Using PBEsol in VASP, we calculate the formation energy of 11 crystals that contain hafnium one by one until we find a formation energy of -0.5925 eV/atom within 0.0500 eV/atom.

The table below lists the volume per atom for each candidate, taken from earlier calculations.

| candidate | structure | volume per atom (Å³) |
|---|---|---|
| Sc2Hf3PC4 | R3m | 13.298 |
| HfTiAsC | P4/mmm | 15.021 |
| HfTiS4 | R-3m | 16.901 |
| HfTiNiSi2 | I-4m2 | 14.989 |
| HfTaPt2Te8 | P2/m | 26.733 |
| HfInAu | half-Heusler | 21.652 |
| MgHf4Al6Au | C2/m | 17.363 |
| HfPdSiP | P4/nmm | 15.426 |
| ZrHfTi3MoN6 | Cm | 10.206 |
| HfTa2C3 | P2/m | 11.319 |
| HfGeSn2O8 | Immm | 11.592 |

For crystals that contain hafnium, earlier results suggest a simple rule: a larger volume per atom usually means a higher formation energy. We let this rule steer the search.

1. Our first candidate, HfTiAsC, gives -0.3792 eV/atom.
2. That is too high, so the next candidate has a smaller volume per atom: Sc2Hf3PC4, with 13.298 Å³. It gives -0.8999 eV/atom.
3. The linear estimate through the last two points is a volume per atom of about 14.315 Å³. We calculate HfTiNiSi2, whose volume per atom of 14.989 Å³ is closest, and get -0.5833 eV/atom.

With -0.5833 eV/atom, HfTiNiSi2 is close enough to -0.5925 eV/atom. The search took three runs.